# Adjusting the strain along [001] under uniaxial stress to reach a target band gap in YTaGe2O8 (I-4m2)

For YTaGe2O8 (I-4m2), we want to find the strain along [001] under uniaxial stress at which the band gap comes to 3.052 eV, within 0.020 eV. We answer this with calculations using LDA in Quantum ESPRESSO. The atomic positions and cell shapes come from an earlier relaxation with PBEsol. To answer this, we work with a short list of settings: 0, +1.5, +3 and +4.5 %. No other settings can be used for the runs.

The first run, at 0 %, gives 3.523 eV.

A value that is too high at an extreme setting narrows the search a good deal: only the settings on one side are left. Following this, we move on to +1.5 %. The calculation gives 3.406 eV.

The value moved toward the target without reaching it. The next run goes further, to +3 %, and gives 3.240 eV.

If we draw a straight line through the last two results, it meets the target at roughly +4.7 %. We take the closest available setting, +4.5 %, and get 3.045 eV.

This is close enough to the target of 3.052 eV, so the search ends after four runs.